Calculations with PBEsol in VASP were used to determine at which share of O replaced by S the lattice parameter c of Si2SnO6 (C2) comes to 6.75 Å, within 0.05 Å. Runs are available at 0, 50, 83.3 and 100 % and at no other settings, which means the setting in question can only be one of these.

The first run, at 100 %, gives 6.86 Å. The first run sat at one end of the available settings, and its value came out too high. That left settings on one side only, so the search moved to 83.3 %, which gave 6.73 Å. That is close enough to 6.75 Å to fall within the tolerance, and no further runs were needed. By interpolation between the runs, exactly 6.75 Å would fall at about 85.9 %.